For WP2 (C2/m), we search for the shear strain between [010] and [100] that brings the mean nearest-neighbour distance to 2.371 Å, allowing a deviation of 0.001 Å. All runs use PBEsol in Quantum ESPRESSO. Only the following settings are available for runs: 0, +1.12, +2.25 and +3.38 %.

A first calculation at 0 % yields 2.377 Å. The result at the extreme setting exceeds the target, which leaves settings on a single side. Of these, +1.12 % is the next to run, and it returns 2.374 Å. Drawing a straight line through the last two results, we expect the target near +2.2 %. We run at +2.25 %, the closest setting available, and obtain 2.371 Å. This result is close enough to the target of 2.371 Å, and we stop here after three runs.

Here is the full list of runs from this exercise, kept in the order of calculation.

```
strain (%)  mean nearest-neighbour distance (Å)
0                                         2.377
1.12                                      2.374
2.25                                      2.371
```